# Matching a required density within crystals that contain oxygen

This section searches 10 crystals that contain oxygen for a density of 6.72 g/cm³, with a tolerance of 0.10 g/cm³. Each candidate is calculated in turn with MACE-MPA-0+D3(BJ) using MACE.

The candidates and their known mean atomic mass are listed in the table below.

```
candidate,mean atomic mass (u)
KLaHfSnO6 (P4/mmm),57
Ta2O5 (Cmmm),63
ZrGeSn2O8 (I-4),44
Zr2SiPbO8 (I-4),45
HfTi3O8 (Immm),38
Ba3ZrSn2O9 (Cmmm),59
ZnAl2GeO6 (P-3m1),29
SiO2 (P4_2/mnm),20
LiYO2 (I4_1/amd),32
GeSnO4 (I4_1md),43
```

Earlier results for crystals that contain oxygen show that those with a higher mean atomic mass mostly have a higher density. This guides the choice of candidates.

The first candidate is KLaHfSnO6, with a density of 6.93 g/cm³. To bring the value down, the next candidate is Zr2SiPbO8, with a lower mean atomic mass of 45 u. Its result is 6.66 g/cm³. The crystal therefore meets the requirement, and no further candidate is examined.